Searching crystals that contain boron for a target band gap

Which of these 15 crystals that contain boron comes to a band gap of 3.409 eV, within 0.100 eV? Each is calculated in turn with r2SCAN+rVV10 using VASP 6.6.1.

The candidates and their formation energies, as found in earlier calculations, are these:

| candidate | structure | formation energy (eV/atom) |
|---|---|---|
| BP | P-6m2 | -0.08 |
| Al3B5N8 | Amm2 | -1.06 |
| GaBPN | Amm2 | 0.12 |
| GaBN2 | Pmma | -0.58 |
| InBP2 | P-3m1 | 0.30 |
| BP | wurtzite | -0.49 |
| AlBSb2 | P3m1 | 0.26 |
| InB2P3 | Fmm2 | 0.12 |
| InBN2 | P-62m | -0.24 |
| InBPN | Amm2 | 0.53 |
| AlB2N3 | C2/m | -1.12 |
| BS | NiAs type | 0.87 |
| BP | Fmm2 | -0.07 |
| AlBN2 | P-62m | -1.12 |
| B2PN | C2/m | -0.34 |

The choice of candidate follows a pattern seen earlier for crystals that contain boron. Where the formation energy is higher, the band gap is mostly smaller.

First comes Al3B5N8, whose band gap is 2.985 eV. This is too low, so a crystal with a lower formation energy is next: AlB2N3, with -1.12 eV/atom. It gives 3.416 eV. That settles the search: this crystal is the one wanted.